Finding a crystal with a given band gap among crystals that contain gallium

We now ask which of 12 crystals that contain gallium has a band gap of 3.493 eV, within 0.100 eV, calculating the band gap for one candidate at a time with EV93 in VASP. Before these calculations were made, the crystal structures had been relaxed with a different method, r2SCAN. To steer the search we use the mean atomic mass, which is already known for every candidate, as shown in the table below.

<table>
<tr><th>candidate</th><th>structure</th><th>mean atomic mass (u)</th></tr>
<tr><td>Ga7Sb2As5</td><td>R3m</td><td>79</td></tr>
<tr><td>GaIn3Cd2O8</td><td>R-3m</td><td>55</td></tr>
<tr><td>Ga2CuAgTe3Se</td><td>Pc</td><td>97</td></tr>
<tr><td>Ga2O3</td><td>P6_3/mmc</td><td>37</td></tr>
<tr><td>GaN</td><td>zinc blende</td><td>42</td></tr>
<tr><td>Zn2GaIn3O8</td><td>R-3m</td><td>48</td></tr>
<tr><td>GaN</td><td>rock salt</td><td>42</td></tr>
<tr><td>Ga2O3</td><td>C2/m</td><td>37</td></tr>
<tr><td>Ga2O3</td><td>R3m</td><td>37</td></tr>
<tr><td>GaBN2</td><td>P-4m2</td><td>27</td></tr>
<tr><td>Sc3GaN4</td><td>R-3m</td><td>33</td></tr>
<tr><td>Mg2Al3GaO8</td><td>Cm</td><td>23</td></tr>
</table>

Within crystals that contain gallium, earlier results show that a smaller band gap is mostly found together with a higher mean atomic mass, and we let this guide the choice.

Our first choice is Ga2O3 (C2/m), for which we obtain 2.785 eV. To raise the result, a candidate with a lower mean atomic mass is selected: Mg2Al3GaO8 (23 u), giving 4.509 eV. A straight line through the last two results puts the target at a mean atomic mass of about 31 u. Of the crystals left, Sc3GaN4 comes nearest, with 33 u, and it gives 0.708 eV. By a linear estimate from the last two results, the target should lie at a mean atomic mass of about 26 u. The candidate left that comes nearest is GaBN2, with 27 u, and its result is 3.527 eV. This crystal thus meets the target of 3.493 eV within the tolerance, and the search is complete after four runs.